The aim is the biaxial strain in the (0001) plane at which ZrN (NiAs type) has a mean nearest-neighbour distance of 2.2857 Å (tolerance 0.0020 Å). Runs were done with PET-OMat-S in UPET 0.3.1. Only -4.5, -3, -1.5 and 0 % can be run, and nothing in between.

At 0 % the result is 2.3005 Å. Current result: too high. Stretching a crystal usually moves its atoms apart, so the correction points one way, and −3 % is the next run. It gives 2.2702 Å.

From a linear estimate the target lies at about −1.5 %, so next is −1.5 %, the closest available. It gives 2.2847 Å. This meets the target within the tolerance. Total: three runs.

Below is the complete record of runs, in chronological order.

\begin{tabular}{lr}
\hline
strain (\%) & mean nearest-neighbour distance (Å) \\
\hline
0 & 2.3005 \\
-3 & 2.2702 \\
-1.5 & 2.2847 \\
\hline
\end{tabular}